## On the biaxial strain in the (001) plane required for a given density of FePt (P4/mmm)

The aim is to find the biaxial strain in the (001) plane at which the density of FePt (P4/mmm) equals 15.142 g/cm³, within a tolerance of 0.020 g/cm³. The calculations use PBE in VASP 6.6.1. The set of settings at which calculations were possible is limited to -1.6, -0.8, 0, +0.8 and +1.6 %.

A first run is made at -0.8 %, giving 15.023 g/cm³.
Given that the present result is too low, and given that stretching a crystal usually lowers its density, the appropriate next setting is -1.6 %. It gives 15.156 g/cm³.
This value meets the target of 15.142 g/cm³ within the tolerance, so no further runs are required.